For AlAs (zinc blende), the pressure giving a mean nearest-neighbour distance of 2.450 Å within 0.002 Å is sought through PBEsol calculations in Quantum ESPRESSO 7.5. Within this study, simulations are restricted to 0, 1, 2 and 3 GPa.

A first calculation at 0 GPa returns 2.457 Å.

Physical reasoning sets the next step: pressure usually brings the atoms closer together. As the value is too high, the search continues at 1 GPa and obtains 2.446 Å. For the target of 2.450 Å, the two neighbouring settings 0 GPa and 1 GPa give results on either side, both outside the tolerance. Closest among them is 1 GPa, with 2.446 Å. Drawing a straight line between the two results gives about 0.6 GPa.